Which share of Sc replaced by Al yields the wanted formation energy in Sc3BiO6 (R3)

At what share of Sc replaced by Al does the formation energy of Sc3BiO6 (R3) reach -2.7034 eV/atom, within 0.0300 eV/atom? Calculations with PBEsol in GPAW answer this. The available settings are 0, 33.3, 66.7 and 100 %. No others can be computed.

A first calculation at 0 % gives -2.9900 eV/atom. The result is too low, and the first run sat at the edge of the range. So only one direction is left. Running 66.7 % gives -2.6884 eV/atom. That is within the tolerance, so no further run is needed. Total: two runs. By interpolation, the exact target of -2.7034 eV/atom lies at about 63.4 %.